At which strain along [100] under uniaxial stress does the volume per atom of Cd2SeS (P-4m2) reach 26.604 Å³, within 0.010 Å³? Calculations with PBEsol in VASP 6.6.1 answer this. We can compute the crystal only at -1, 0, +1 and +2 %.

At 0 %, the calculation returns 26.471 Å³. So far the result is too low, and physics points the way: stretching a crystal usually gives it more volume. The search therefore tries +1 % and obtains 26.539 Å³. A linear estimate from the last two results points to about +2.0 %. We run the closest setting, +2 %, and get 26.600 Å³. With 26.600 Å³ at +2 %, the search reaches its goal of 26.604 Å³ after three runs.

The table that follows brings the runs together in the order in which we performed them.

| strain (%) | volume per atom (Å³) |
|---|---|
| 0 | 26.471 |
| 1 | 26.539 |
| 2 | 26.600 |